An ionisation energy of 2.51 eV, within 0.20 eV, is to be found among 13 films with (001) faces. Calculations with PBEsol in VASP 6.6.1 are carried out for one candidate at a time.

For each candidate, the band gap has already been calculated. The values are given below.

| candidate | crystal structure | film | band gap (eV) |
|---|---|---|---|
| CsSrBr3(001) | Pnma | 4.0 Å | 3.849 |
| HoN(001) | rock salt | 4.8 Å | 0.166 |
| AlGaO3(001) | C2/m | 22.2 Å | 1.936 |
| ZnWO4(001) | P2/c | 9.9 Å | 2.867 |
| YNbO4(001) | P2/c | 13.1 Å | 3.340 |
| Al2Si2O7(001) | C2/c | 13.2 Å | 4.786 |
| In2O3(001) | C2/c | 7.9 Å | 1.403 |
| Sc2Al3N5(001) | – | 10 Å, Sc at the surface | 0.298 |
| K2In3I5(001) | – | 12 Å, K at the surface | 1.978 |
| MgSe(001) | rock salt | 13.6 Å | 1.785 |
| TaAlO4(001) | P2/c | 9.8 Å | 2.957 |
| SiGeO4(001) | P2_1/c | 4.7 Å | 4.255 |
| Na3AsS4(001) | I-43m | 14.0 Å | 1.649 |

The choice is guided by a trend seen in earlier results for films with (001) faces: among them, a larger band gap mostly goes with a higher ionisation energy. The search begins with Na3AsS4(001), and its ionisation energy is found to be 5.95 eV. A crystal with a smaller band gap is needed because the last value is too high. The choice falls on HoN(001) (band gap 0.166 eV), which gives 2.55 eV. This crystal meets the target of 2.51 eV within the tolerance and is thus the one that was sought. The search required two runs.